## A wanted volume per atom for CsF (rock salt), reached by changing the share of F replaced by Cl

Search over share of F replaced by Cl for CsF (rock salt). Target volume per atom: 30.867 Å³ within 0.700 Å³. Each run is a PBEsol calculation in VASP. The choice is limited to 0, 25, 50, 75 and 100 %. Runs at other settings are not possible.

The first run is at 100 %. It gives 41.069 Å³. An extreme setting was used for the first run. The value it gave was too high. The search can only move one way from there. 75 % came next. It gave 38.385 Å³. By a straight line through the last two results, the target lies near 5 %. 0 % is the closest setting available. It yields 26.424 Å³. A straight line through the last two runs reaches the target at about 28 %. The nearest available setting is 25 %. It gives 31.262 Å³. This is close enough. The search is complete after four runs.